The target is a mean nearest-neighbour distance of 1.983 Å for NaCuO (I4/mmm), within 0.002 Å, and the setting to be found is the biaxial strain in the (001) plane. All runs use PBE in Quantum ESPRESSO 7.5. Runs are possible at -3.6, -2.4, -1.2 and 0 % and at no other setting.

At -1.2 %, the first calculation gives 2.015 Å.

The value so far is too high. Since stretching a crystal usually moves its atoms apart, the next run moves to -3.6 %, which gives 1.983 Å.

The value falls within the tolerance of the target, which completes the search in two runs.